## Determination of the shear strain between [11-20] and [1-100] required for a target minimum direct gap in SiC (P6_3mc)

The aim was to identify the shear strain between [11-20] and [1-100] at which SiC (P6_3mc) has a minimum direct gap of 3.265 eV, within 0.020 eV. To this end, PBE calculations were carried out with Quantum ESPRESSO 7.5. Runs can be performed only at the settings 0, +2.25, +4.5 and +6.75 %, and no intermediate values are accessible.

At +4.5 %, a value of 3.149 eV was obtained. A second run at +6.75 % was made to determine the direction, since the first value was too low. It yielded 3.024 eV. A linear estimate based on the last two results places the target near +2.4 %. The closest available setting is +2.25 %, at which 3.256 eV was obtained. With this value, the target is reproduced within the tolerance, and the search was terminated.

All runs described above are listed in the following table in the order in which they were performed.

```
strain (%)  minimum direct gap (eV)
4.5                           3.149
6.75                          3.024
2.25                          3.256
```